Target: minimum direct gap of CdTe (zinc blende) equal to 1.331 eV (tolerance 0.020 eV). Varied: biaxial strain in the (111) plane. Method: HSE06, PySCF 2.15.1. Input structures: relaxed with PBEsol. Runs exist for 0, +1, +2 and +3 % only. Other settings are not covered.

A first calculation at 0 % gives 1.451 eV. The search started at an end of the setting range. That run gave a value above the target, so the remaining candidates all lie on one side of it. +1 % is next and gives 1.340 eV. This value meets the target within the tolerance, and the search is finished after two runs.